This entry seeks the pressure at which Ti4Al3CoCu8 (P4/mmm) has a density of 7.169 g/cm³. A deviation of 0.030 g/cm³ is accepted. The runs use r2SCAN in the unnamed plane-wave code. The permitted settings are 0, 4, 8, 12 and 16 GPa. Runs at other settings are not possible.

The search starts at 0 GPa. The value there is 6.516 g/cm³. It is known that pressure raises the density. The value reached so far is too low. The next run therefore uses 4 GPa. Its result is 6.694 g/cm³. A linear estimate from the last two runs puts the target near 14.7 GPa. The run is made at 16 GPa, the closest setting. The result is 7.149 g/cm³. This value counts as a match for the target of 7.169 g/cm³. The search ends here.